To find out which biaxial strain in the (010) plane brought the density of Fe3Ni5Pt4 (Amm2) to 13.86 g/cm³ (within 0.04 g/cm³), I did a series of calculations in LAMMPS with EAM. I was limited to runs at 0, +1.5, +3 and +4.5 %, so no intermediate settings were tried.

The first run, at 0 %, gave 14.35 g/cm³.

Since stretching a crystal usually lowers its density and the current value was too high, the next run went to +3 %. That run gave 13.88 g/cm³.

Since that was close enough to 13.86 g/cm³, no further runs were needed.